Matching a target band gap within crystals that contain indium

Problem: from 13 crystals that contain indium, find a crystal with a band gap of 0.70 eV (tolerance 0.05 eV). The band gap is computed with PBEsol in Quantum ESPRESSO for one candidate at a time.

The formation energy of each candidate is known from earlier calculations and is listed below.

| candidate | formation energy (eV/atom) |
|---|---|
| AlGa3InP5 (R3m) | -0.379 |
| Y6ScInN8 (R-3m) | -1.638 |
| Al2InSbAs2 (P3m1) | -0.243 |
| Al3Ga3InP7 (Cm) | -0.443 |
| Sc2InN3 (P4/mmm) | -1.312 |
| InSb (Imm2) | -0.016 |
| Al2In5SbAs6 (Imm2) | -0.219 |
| In2SbN (P3m1) | 0.280 |
| ScAl2InSe6 (R3) | -0.912 |
| GaIn3AsN3 (Amm2) | -0.022 |
| Al2GaIn2As3P2 (Pm) | -0.319 |
| In2Cd3O6 (R3m) | -1.274 |
| Zn4InAs3 (P4/mmm) | -0.025 |

For crystals that contain indium, earlier results suggest that a higher formation energy usually comes with a smaller band gap, so the choice follows that trend.

The calculation for ScAl2InSe6, the first candidate, gives a band gap of 1.29 eV. The value is too high. Moving to a higher formation energy, we calculate Al2InSbAs2, whose formation energy is -0.243 eV/atom, and obtain 0.27 eV. A linear estimate places the target near a formation energy of -0.525 eV/atom. The next candidate is Al3Ga3InP7 (-0.443 eV/atom), the closest of those remaining, with a result of 1.37 eV. Linear estimate from the last two results: the target should lie at a formation energy near -0.321 eV/atom. The closest remaining candidate is Al2GaIn2As3P2, with -0.319 eV/atom. Its result is 0.72 eV. This matches the target of 0.70 eV within the tolerance. The crystal sought has been found.